This section determines the thickness of a film with (110) faces required for BeNi (CsCl type) to reach a mean nearest-neighbour distance of 2.211 Å within 0.001 Å. All runs were performed in the unnamed plane-wave code at the PBEsol level. Calculations are available only at 3.7, 5.5, 7.3 and 9.1 Å.

Starting at 7.3 Å gave 2.214 Å. A value above the target was obtained, and one run alone gives no direction, so 5.5 Å was tried next, with the result 2.211 Å. This lies within the tolerance, and the search was completed.